This section asks which strain along [100] under uniaxial stress gives SnPb5Se3S3 (Cm) a density of 7.512 g/cm³, within 0.006 g/cm³, and answers it with PET-MAD-S 1.6 calculations in UPET. Calculations can be done at -4.5, -3, -1.5 and 0 % and at no other setting.

The search begins at 0 %, with a result of 7.399 g/cm³. It is known that stretching a crystal usually lowers its density. With the current value too low, the search continues at -1.5 %, which yields 7.435 g/cm³. A straight line through the two latest results crosses the target near -4.7 %. The closest available setting is -4.5 %, and it yields 7.511 g/cm³. With this value the target of 7.512 g/cm³ is met, and no further run is needed.